The question here is at which pressure the volume per atom of NbRuO4 (Cmmm) reaches 11.3 Å³, within 0.1 Å³. We answer it with PET-OMat-S calculations in UPET. Only the settings 0, 5, 10 and 15 GPa can be computed, and the search is restricted to these values.

We start at 0 GPa and obtain 11.6 Å³.

The result so far is too high, and pressure lowers the volume per atom. On that basis the search continues with 5 GPa, which returns 11.3 Å³.

That is close enough to the target of 11.3 Å³, and the search stops after two runs.